### Screening crystals that contain vanadium by formation energy

Question: which of 11 crystals that contain vanadium has a formation energy of −2.395 eV/atom, within 0.090 eV/atom? We calculate the formation energy one candidate at a time, using r2SCAN in VASP 6.6.1. For each candidate, the mean nearest-neighbour distance is known from earlier calculations. The table lists these values.

| candidate | structure | mean nearest-neighbour distance (Å) |
|---|---|---|
| VGaO3 | R3c | 1.9357 |
| TaNbV4N6 | Amm2 | 2.0874 |
| V6BC3 | Amm2 | 2.0889 |
| V4CrN5 | I4/m | 2.0116 |
| Zr6VTe2 | P-62m | 2.8494 |
| TaVSiC | R3m | 2.2198 |
| LiVO3 | R-3 | 1.7926 |
| VWSi | P-62m | 2.5009 |
| VIr3 | Cu3Au type | 2.6984 |
| ZrVC2 | R3m | 1.9881 |
| TaVO4 | Pmn2_1 | 1.9070 |

The choice is guided by earlier results for crystals that contain vanadium. They show that a larger mean nearest-neighbour distance mostly comes with a higher formation energy.

We start with TaVSiC. The result is −0.411 eV/atom. The result is above the target. The next candidate should have a smaller mean nearest-neighbour distance. We take LiVO3, whose mean nearest-neighbour distance is 1.7926 Å, and get −2.571 eV/atom. A straight line through the last two results puts the target at a mean nearest-neighbour distance of about 1.8274 Å. Of the remaining candidates, TaVO4 comes nearest (1.9070 Å). It gives −2.924 eV/atom. The rule of thumb fails for TaVO4. Its result moved away from the target, so the mean nearest-neighbour distance is not the whole story. Since the value is too low, we look for a larger mean nearest-neighbour distance. V6BC3 has 2.0889 Å. It gives −0.564 eV/atom. Drawing a straight line through the last two results gives a mean nearest-neighbour distance of about 1.9478 Å. We pick VGaO3, whose mean nearest-neighbour distance of 1.9357 Å is closest. It gives −2.345 eV/atom. This crystal meets the target of −2.395 eV/atom within the tolerance. We stop here, after five runs.